**Search over share of Al replaced by Ga for a target lattice parameter a in BaAl2O4 (P6_322)**

Goal: a lattice parameter a of 5.24 Å (within 0.01 Å) for BaAl2O4 (P6_322), reached by changing the share of Al replaced by Ga. Calculations were done with HSE06 in the unnamed plane-wave code. Calculations could be set up at 0, 25, 50, 75 and 100 % and at no other settings.

A first run was made at 50 % and gave 5.27 Å. Too high. With only one point the direction was unclear, so we ran a second calculation at 75 %, which gave 5.30 Å.

A straight line through the last two runs reached the target at about 25 %. The nearest available setting was 25 %, which gave 5.24 Å. This was within the tolerance, so the search ended after three runs.